For MgGeSb2 (Pna2_1), the biaxial strain in the (001) plane is varied until the effective electron mass lies within 0.020 mₑ of 0.351 mₑ. The effective electron mass at each setting is calculated with PBEsol in VASP. Runs are available only at -0.5, 0, +0.5 and +1 %.

Run 1 at 0 %: 0.045 mₑ.

This is too low, and one run does not show which way to go, so a second run is made at +0.5 %. It gives 0.043 mₑ.

The step went the wrong way. At −0.5 %, on the other side, the result is 0.340 mₑ.

The search is complete after three runs, since this value is within the tolerance.